The aim is to identify, among 14 crystals that contain tantalum, a crystal whose band gap is 1.0 eV to within 0.1 eV. Candidates are calculated one after another with PBE using CP2K 2026.2. The crystal structures were relaxed beforehand with r2SCAN. The mean atomic mass, known for all candidates, is given in the table below.

```
candidate           mean atomic mass (u)
TaNbAl2O8 (Cmmm)                      38
La2TaAlO7 (Cmmm)                      54
Ta2CN (P-62m)                         97
TiTaNb2Ru4 (Amm2)                    102
TaNbO5 (Pmn2_1)                       51
TaNb3Al4O16 (Immm)                    34
TaAgO3 (Fd-3m)                        67
Ta3Nb2WC6 (P-62m)                     82
TaNb2VO10 (Amm2)                      41
ScTaGe2O6 (Fm-3m)                     47
Ta3NbW2C6 (P-62m)                     90
TaNb2P3 (P2/m)                        77
Lu2TaNbO8 (Immm)                      63
TiTa2C3 (P-3m1)                       74
```

In earlier results for crystals that contain tantalum, the band gap was mostly smaller when the mean atomic mass was higher. This tendency is used to select among the candidates.

For TaNb2VO10, the first crystal calculated, the band gap is 1.9 eV. To bring the result down, a crystal with a higher mean atomic mass is chosen, namely Lu2TaNbO8 at 63 u, and it yields 2.3 eV. For Lu2TaNbO8, the value departed from the target against expectation, which indicates that the mean atomic mass is not the only relevant factor. To bring the result down, a crystal with a higher mean atomic mass is chosen, namely Ta2CN at 97 u, and it yields 0.0 eV. A linear estimate from the last two results places the target near a mean atomic mass of 82 u. The closest remaining candidate is Ta3Nb2WC6, at 82 u, which yields 0.0 eV. Since the result is below target, TaAgO3 is chosen for its lower mean atomic mass of 67 u. It gives 1.0 eV. This value lies within the tolerance, which identifies the crystal sought. The search stops after five runs.